**Share of Cl replaced by Br required for a given Debye temperature of SrHCl (P4/nmm)**

For SrHCl (P4/nmm), the share of Cl replaced by Br is varied until the calculated Debye temperature equals 308.73 K within 3.00 K. All runs use PET-OMAD-S in UPET 0.3.1. Only the following settings can be evaluated: 0, 25, 50, 75 and 100 %.

The search begins at 100 %, which gives 267.27 K. With the first run at the limit of the range giving too low a value, the remaining settings all lie on one side of it. Of these, 50 % is taken next. The result is 277.31 K. The direction was correct but the step too short. Continuing to 25 % gives 308.26 K. This meets the tolerance, and the search is complete after three runs.